We sought the share of Te replaced by Se at which the density of Zn4Cd2Te3S3 (Cm) reaches 5.050 g/cm³, within 0.010 g/cm³, using Stillinger-Weber calculations in LAMMPS. Within this study, runs can be made at 0, 33.3, 66.7 and 100 % and at no other setting.

Our initial setting of 100 % gives 4.954 g/cm³.

33.3 % was tried next, because the first run, made at the end of the range of settings, gave a value that was too low and left candidates on one side only. It gave 5.145 g/cm³.

Linear estimation from the last two results places the target near 66 %, so we ran 66.7 %, which yields 5.053 g/cm³.

This lies within the tolerance, and the search for 5.050 g/cm³ ended after three runs.